Task: find the pressure at which the minimum direct gap of SrO (rock salt) reaches 3.21 eV, within 0.01 eV. Calculations with PBEsol in VASP. Runs are available only at 0, 3, 6 and 12 GPa.

Start at 0 GPa. Result: 3.24 eV. Result of the first run is above the target. That run already sat at the limit of the range, so the search can only move one way. 3 GPa gives 3.19 eV. Result: no setting qualifies. Closest is 3 GPa with 3.19 eV. The target of 3.21 eV lies between the values for 0 GPa and 3 GPa, two neighbouring settings, and interpolating linearly between them places it at about 1.8 GPa.